# The biaxial strain in the (10-10) plane at which LaSb2As3 (P-6m2) reaches a target mean nearest-neighbour distance

To find the biaxial strain in the (10-10) plane for which the mean nearest-neighbour distance of LaSb2As3 (P-6m2) is 2.9111 Å (within 0.0007 Å), I ran a series of PET-OMAD-S calculations in UPET. Only -0.75, 0, +0.75 and +1.5 % can be used as settings.

A first run at +1.5 % results in 2.9249 Å. I found the value to be too high. As stretching a crystal usually moves its atoms apart, the next setting to try was +0.75 %, and it gave 2.9247 Å.

Since the last step did not go far enough, I moved on to -0.75 % and obtained 2.9106 Å. This is within the tolerance of the target, so I stopped the search here.